The question here is at which pressure the lattice parameter a of ZnTe (zinc blende) reaches 5.921 Å, within 0.007 Å. We answer it with PBEsol calculations in VASP. The available settings are 0, 1.5, 3 and 4.5 GPa, and no others can be run.

Starting at 0 GPa, we get 6.069 Å.

So far the result is too high. The physics helps here: pressure usually shortens the lattice parameters. Following that, we go to 3 GPa, which gives 5.964 Å.

From a straight line through the last two points, the target should be at roughly 4.2 GPa. At 4.5 GPa, the nearest setting, we get 5.920 Å.

The target of 5.921 Å is met within the tolerance, and the search ends here.